We wanted to find the biaxial strain in the (001) plane at which ZnAg2SiS4 (I-4) had a band gap of 1.85 eV, give or take 0.01 eV. For that we ran AM05 in SIESTA 5.4.2. All the crystal structures had been relaxed beforehand with HSE06, and those were the structures the calculations used. Only the settings -4.5, -3, -1.5 and 0 % are admissible for the calculations.

The first run, at 0 %, gave 1.77 eV.

That first run, at the outermost setting, gave a value that was too low. Nothing lay past it, so we went the other way to -3 %, and the result was 1.85 eV.

This was close enough to 1.85 eV, so no further runs were needed.